This search goes through 8 films that contain lead one at a time, calculating the band gap with r2SCAN in VASP, until one reaches 0.478 eV within 0.100 eV. For each candidate, the mean nearest-neighbour distance from earlier calculations is as follows:

| candidate | crystal structure | film | mean nearest-neighbour distance (Å) |
|---|---|---|---|
| MgPbSeS(11-20) | P-6m2 | 3.9 Å | 2.6192 |
| PbClF(11-20) | P6_3/mmc | 6.4 Å | 2.5243 |
| K2PbPCl(100) | Cmmm | 13.1 Å | 2.9964 |
| BaPb3(0001) | R-3m | 5.7 Å | 3.3312 |
| Pb4Te3S(100) | C2/m | 21.8 Å | 3.0017 |
| PbS(001) | rock salt | 8.9 Å | 2.8774 |
| LiPb(110) | – | 10 Å, Pb at the surface | 2.9751 |
| CdPbSeS(10-10) | P6_3mc | 7.1 Å | 2.6396 |

Going by earlier results for films that contain lead, candidates with a larger mean nearest-neighbour distance should mostly have a smaller band gap, so the choice is made on that basis.

For CdPbSeS(10-10), the first candidate, the band gap is 1.970 eV. The result is above the target, so we moved to PbS(001), whose mean nearest-neighbour distance is larger at 2.8774 Å. It gives 1.280 eV. Above the target, hence a larger mean nearest-neighbour distance: Pb4Te3S(100), with 3.0017 Å, gives 1.056 eV. From the last two runs, a linear estimate points to a mean nearest-neighbour distance of about 3.3224 Å. BaPb3(0001), with 3.3312 Å, is closest among the rest and yields 0.000 eV. No crystal was found. On the evidence gathered and the rule steering the search, the mean nearest-neighbour distance ought to lie between 3.0017 Å and 3.3312 Å, and no untried candidate has a mean nearest-neighbour distance in that range. The best result was BaPb3(0001)'s, at 0.000 eV.